We sought, among 10 crystals of the Cu3Au type, one with a maximum atomic spin moment of 0.867 μB, within 0.200 μB. The maximum atomic spin moment was calculated for one candidate at a time, using r2SCAN in VASP.

The volume per atom of each candidate, known from earlier calculations, is listed in the following table.

| candidate | volume per atom (Å³) |
|---|---|
| CrIr3 | 13.86 |
| HfCo3 | 12.63 |
| CrRh3 | 13.61 |
| MnCu3 | 12.46 |
| Co3W | 11.27 |
| AlNi3 | 10.96 |
| MnAu3 | 17.18 |
| Ni3Pd | 11.77 |
| MnAg3 | 17.12 |
| TmAl3 | 18.50 |

For crystals of the Cu3Au type, earlier results indicate that the maximum atomic spin moment is mostly larger where the volume per atom is larger. This served as a guide in the search.

With MnAu3 as the first candidate, the maximum atomic spin moment is 4.370 μB. With the value above the target, we turned to Co3W, whose volume per atom is smaller at 11.27 Å³, giving 0.458 μB. From the last two results, a straight line meets the target at a volume per atom of roughly 11.89 Å³. Among those left, Ni3Pd is nearest with 11.77 Å³, and its result is 0.834 μB. The search among crystals stopped here, with the sought crystal identified after three runs.